This memo reports a search for the strain along [110] under uniaxial stress at which SiGe (zinc blende) has a band gap of 0.40 eV, to within 0.01 eV. All runs use PBEsol in Quantum ESPRESSO. Only the following settings can be checked: 0, +0.75, +1.5 and +2.25 %.

First, at 0 %: 0.46 eV. Too high at the extreme setting means every candidate left lies on one side of it. The next run uses +0.75 % and returns 0.40 eV. This lies within tolerance of the target of 0.40 eV, and the search ends after two runs.